## Locating the strain along [001] under uniaxial stress that yields a desired mean nearest-neighbour distance for Y2Hf2O7 (Fd-3m)

We determine the strain along [001] under uniaxial stress at which Y2Hf2O7 (Fd-3m) attains a mean nearest-neighbour distance of 2.1290 Å to within 0.0006 Å, using SevenNet-0 in SevenNet. Runs can be carried out only at -2, -1, 0, +1 and +2 %, with no intermediate settings.

Starting from 0 %, the calculation gives 2.1307 Å.

-1 % is chosen next because the value is too high and stretching a crystal usually moves its atoms apart. This run gives 2.1279 Å. Between the neighbouring settings -1 % and 0 %, the results enclose the target of 2.1290 Å without either falling inside the tolerance. The best available value is 2.1279 Å, obtained with -1 %. Interpolating linearly, the target would be reached at about -0.6 %.